At which pressure does the mean nearest-neighbour distance of LaTiSO2 (P4/mmm) come to 2.21 Å, within 0.01 Å? This is answered with PBE in VASP. The calculations cover only the settings 0, 4, 8 and 12 GPa.

The first setting is 0 GPa. It gives 2.25 Å. The result so far is too high. Since pressure usually brings the atoms closer together, the next setting is 8 GPa. It gives 2.21 Å. With this, the target is reached. Two runs were needed in total.